This search covers 9 point defects in crystals that contain zirconium. The target is a substitution energy of 1.8 eV, within 0.1 eV. We run PET-MAD-S 1.6+D3(BJ) in UPET 0.3.1 for one candidate at a time. Here is the change in volume per atom for each candidate, taken from earlier calculations.

| candidate | crystal structure | defect | change in volume (%) |
|---|---|---|---|
| Zr2HfSe4S2 | P3m1 | Bi-doped, cell of 36 atoms | 0.76 |
| ZrHfSe2S2 | P-3m1 | As-doped, cell of 24 atoms | -1.02 |
| Ba2SrZr3O9 | P4/mmm | La-doped, cell of 30 atoms | -0.56 |
| Zr3Se4S2 | R3 | As-doped, cell of 36 atoms | -0.17 |
| Zr2Sn2Se5S3 | Cm | As-doped, cell of 24 atoms | 0.20 |
| ZrSeS | C2/m | P-doped, cell of 36 atoms | -0.19 |
| Zr2TiSe4S2 | P3m1 | Ta-doped, cell of 36 atoms | -1.39 |
| ZrHfSeS3 | P3m1 | Bi-doped, cell of 24 atoms | 0.68 |
| Zr2HfSe6 | C2/m | Ta-doped, cell of 36 atoms | -0.98 |

Among point defects in crystals that contain zirconium, the substitution energy is mostly higher where the change in volume per atom is larger. This is known from earlier results. We choose candidates with it in mind.

1. The search begins with La-doped Ba2SrZr3O9, which gives 0.4 eV.
2. The result is too low. Next comes a crystal with a larger change in volume per atom. We take Bi-doped Zr2HfSe4S2 (0.76 %) and get 3.0 eV.
3. We draw a straight line through the last two results. It points to a change in volume per atom of about 0.15 %. The closest remaining crystal is As-doped Zr2Sn2Se5S3 (0.20 %). Its result is 1.8 eV.

This is the crystal we were looking for.